The goal is a minimum direct gap of 2.43 eV for Ba2TiSnO6 (Pmm2), with a tolerance of 0.03 eV, and the setting we vary is the pressure. Each run is a revPBE calculation in SIESTA 5.4.2. One thing to keep in mind: the structures were relaxed beforehand with a different method, PBE. We can only run the calculation at a fixed set of settings, namely 0, 3, 6, 9 and 12 GPa.

So first we try 0 GPa. That gives 2.05 eV.

So the opening run was at the edge of the range, and it gave too low a value. There is no room to go further out, which means every remaining candidate is on one side. We take 6 GPa next and get 2.41 eV.

Since this is within the tolerance of the target value, there is no need for another run.